Goal: pick, from 10 crystals of four elements, a crystal with a volume per atom of 27.456 Å³ within 0.900 Å³. The volume per atom comes from PBE runs in CP2K, one candidate at a time.

The following table gives the mean atomic mass of every candidate.

| candidate | mean atomic mass (u) |
|---|---|
| ZrHf2TaO8 (C222) | 63 |
| MnCdTeSe (I-4m2) | 93 |
| Cd2HgSeS2 (P3m1) | 95 |
| HfSi2GeO8 (P2) | 36 |
| CsPbI2Br (P4/mmm) | 135 |
| Al4CoNi2Ru (R-3m) | 48 |
| Cs4PdPtF12 (R-3m) | 59 |
| CdHgTeSe (R3m) | 130 |
| Zn6TeSe3S2 (C2) | 68 |
| Cd2HgTe2Se (I-4m2) | 127 |

The choice draws on earlier results for crystals of four elements: where the mean atomic mass is higher, the volume per atom is mostly larger as well.

Starting with CdHgTeSe, we obtain 33.663 Å³.

That is too high, so the next candidate has a lower mean atomic mass: Cd2HgTe2Se, at 127 u. It gives 34.576 Å³.

Against expectation, Cd2HgTe2Se shifts the result away from the target. We conclude that mean atomic mass alone does not control it and continue. To bring the value down, we pick a crystal with a lower mean atomic mass, Cd2HgSeS2 at 95 u. It gives 27.945 Å³.

That value meets the target, which identifies this crystal and ends the search.